The 12 candidates are crystals of space group P31m, and the aim is a Young's modulus of 114.6 GPa within 7.0 GPa. Calculations use PET-OMat-S in UPET, one candidate per run.

The candidates and their mean nearest-neighbour distance, taken from earlier calculations:

| candidate | mean nearest-neighbour distance (Å) |
|---|---|
| AlGa2In3As6 | 2.538 |
| Cd12Te2SeS9 | 2.596 |
| Mg6Te5Se | 2.729 |
| Sc2AlIn3N6 | 2.038 |
| MgCd3Cu2O6 | 2.036 |
| Y3Ti5CdSi6 | 2.628 |
| Cd5HgSeS5 | 2.583 |
| Hg3SeS2 | 2.616 |
| Al2In3BN6 | 1.832 |
| Hf2TaSi9C12 | 1.936 |
| Y3AlIn2N6 | 2.090 |
| Ta2NbCr3N6 | 1.946 |

Previous results for crystals of space group P31m indicate that a larger mean nearest-neighbour distance mostly comes with a lower Young's modulus. Candidates were chosen with this in mind.

First candidate: Hg3SeS2. Result: 40.8 GPa. To bring the result up, Sc2AlIn3N6 is calculated next, with a smaller mean nearest-neighbour distance of 2.038 Å. It gives 150.5 GPa. Too high. Next comes Y3AlIn2N6, whose mean nearest-neighbour distance is larger (2.090 Å). Result: 119.8 GPa. This crystal meets the target. The search was completed in three runs.